# Band gap of Nb2O5 (Pmmn) as a function of strain along [001] under uniaxial stress

At which strain along [001] under uniaxial stress does the band gap of Nb2O5 (Pmmn) reach 2.070 eV, within 0.020 eV? Calculations with PBE in CP2K 2026.2 are used to find out. The geometries come from an earlier relaxation with PBEsol. For this, the options are -2, -1, 0, +1 and +2 %, with nothing outside that list.

We start at 0 %, which gives 2.162 eV.
That is above the target, and a single run does not show which way to move, so a second run is made at -1 %. It gives 2.060 eV.
That falls within tolerance, which finishes the search in two runs.
By interpolation, the setting for exactly 2.070 eV would be about -0.90 %.